The aim is to locate the strain along [010] under uniaxial stress for which the volume per atom of Pd2SiGe (P2_1) comes to 15.90 Å³ within 0.01 Å³, using PBE in the unnamed plane-wave code. Keep in mind that the available settings are limited to -3, -2, -1 and 0 %.

A first calculation at 0 % comes out at 15.78 Å³. The first run used the setting at the very end of the range, and its result was too low, so the search continued with the settings on the only side left, beginning with -1 %. It gave 15.80 Å³. The change was in the right direction, though not enough of it, so the next run continues to -3 %. The result is 15.90 Å³. That is within the tolerance of the target, so the search stops here.